The question was which strain along [111] under uniaxial stress brings the mean nearest-neighbour distance of InTe (rock salt) to 3.109 Å, give or take 0.001 Å. I answered it with r2SCAN runs in VASP 6.6.1. The calculations can only be done at -2.4, -1.2, 0, +1.2 and +2.4 %, so those are the values to pick from.

The starting point was 0 %, which gave 3.116 Å.
The value so far is too high. We know that stretching a crystal usually moves its atoms apart. So I tried −1.2 % next. It gives 3.112 Å.
A straight line through the two latest results hits the target near −2.1 %. The nearest setting is −2.4 %, and there the result was 3.109 Å.
This lies within the tolerance of the target. The search took three runs.